# Search among crystals of four elements for a specified maximum zone-centre phonon frequency without LO shift

A crystal with a maximum zone-centre phonon frequency without LO shift of 579.60 cm⁻¹, within a tolerance of 20.00 cm⁻¹, is sought among 10 crystals of four elements. Calculations are performed one crystal at a time, with PBEsol in VASP. Earlier calculations provide the volume per atom for every candidate, as shown below.

```
candidate    structure  volume per atom (Å³)
ZrTiMn2O6           R3                11.264
AlCdPS             R3m                22.218
Ba2ScTaO6         Pmm2                13.822
NaInGeF6         F-43m                15.664
Al2InBiP2           Cm                25.269
Zr2HfPb3O9        P3m1                14.383
Sr2BBrN2          R-3m                21.230
GePbTeSe           R3m                27.288
Al2Ga3Sb4As         Cm                27.596
Mg2ZnCdO4         P4mm                10.597
```

In earlier results for crystals of four elements, the volume per atom and the maximum zone-centre phonon frequency without LO shift mostly move in opposite directions: a larger volume per atom goes with a lower maximum zone-centre phonon frequency without LO shift. This trend is used in selecting the next candidate. Al2InBiP2 was calculated first and yielded 429.66 cm⁻¹. Being below the target, the result points to a smaller volume per atom. For AlCdPS (volume per atom 22.218 Å³), the calculation gave 419.69 cm⁻¹. The value obtained for AlCdPS runs counter to the rule of thumb, indicating that the volume per atom is not all that matters. The search is therefore continued. To bring the value up, the next pick had a smaller volume per atom. It was NaInGeF6, whose volume per atom was 15.664 Å³, and the result was 589.09 cm⁻¹. This crystal reproduces 579.60 cm⁻¹ within the tolerance and is therefore the one that was looked for.